The task is to find, among 11 crystals of three elements, one whose formation energy equals -0.90 eV/atom within 0.05 eV/atom. Each candidate is calculated in turn with SIESTA at the PBEsol level.

For each candidate, the volume per atom from earlier calculations is given in the table below.

```
candidate,structure,volume per atom (Å³)
Nb2W2Mo3,R3m,16.51
HgZnTe2,P3m1,31.87
Hf2SiGe,Pmma,19.90
LiLuO2,I4_1/amd,11.73
Zn3GaN4,P-43m,11.60
ZrV2C,Cmcm,12.57
Lu2MgTa,Heusler,22.12
Zr3Hf2C5,R-3m,12.57
HfTi3Si4,Pm,15.19
Fe3Co2O5,R-3m,9.43
HfTa5C6,P-3m1,11.14
```

For crystals of three elements, a higher formation energy has mostly been found together with a larger volume per atom in earlier results, and candidates are chosen on this basis.

The first candidate is Lu2MgTa, and its formation energy comes out as 0.34 eV/atom.

The value exceeds the target. Next, ZrV2C is chosen for its smaller volume per atom (12.57 Å³), and -0.38 eV/atom is obtained.

As the value lies above the target, Fe3Co2O5 is selected, having a smaller volume per atom of 9.43 Å³. It gives -0.93 eV/atom.

This is the crystal that was sought, and the search ends after three runs.